The question here is at which share of N replaced by C the volume per atom of HfN (rock salt) reaches 11.593 Å³, within 0.040 Å³. We answer it with LDA calculations in GPAW. The available settings for this search are 0, 25, 50, 75 and 100 %, so the answer has to be taken from these alone.

The initial setting is 100 %, and it gives 12.001 Å³. With the first run at the extreme setting and its value too high, there is no room to move outward. The search proceeds with 50 % and obtains 11.577 Å³. The result is close enough to the target of 11.593 Å³, and the search stops after two runs.